Which of 10 crystals that contain aluminium reaches a mean nearest-neighbour distance of 2.407 Å, within 0.030 Å? We answer by computing candidates in turn with revPBE in GPAW 26.7.0. Each candidate is listed with its known mean atomic mass.

| candidate | mean atomic mass (u) |
|---|---|
| Al2SbAs (P-4m2) | 62.66 |
| AlGa2InO6 (R3) | 37.72 |
| AlGa3P4 (P-43m) | 45.01 |
| LaAl3Cu (I4mm) | 56.68 |
| AlGaO3 (R32) | 28.94 |
| ScAlN2 (R-3m) | 24.99 |
| GaAlP2 (P-4m2) | 39.66 |
| Ga3AlN4 (P3m1) | 36.52 |
| GaAl3As4 (P-43m) | 56.29 |
| GaAl3N4 (Pm) | 25.84 |

Among crystals that contain aluminium, those with a higher mean atomic mass mostly have a larger mean nearest-neighbour distance, according to earlier results. The search uses this trend. We compute Ga3AlN4 first and obtain 1.965 Å. The result is too low. We therefore pick a crystal with a higher mean atomic mass: LaAl3Cu, at 56.68 u. It gives 2.632 Å. The value lies above the target, so we move to a lower mean atomic mass. GaAlP2 has 39.66 u and gives 2.401 Å. This crystal is therefore the one sought, and the search ends.